Which share of S replaced by P gives NbWS4 (sheet) a density of states near the Fermi level of 0.72 states/eV per atom, to within 0.01 states/eV per atom? Runs with GFN1-xTB in tblite settle the question. You can run the calculation only at 0, 4.17, 6.25 and 12.5 %.

The first run, at 6.25 %, gives 0.64 states/eV per atom. The result falls short of the target. A second run at 4.17 % shows the direction and gives 0.62 states/eV per atom. A straight line through the last two runs reaches the target at about 14.6 %. The nearest available setting is 12.5 %, which gives 0.72 states/eV per atom. With this result the search is complete.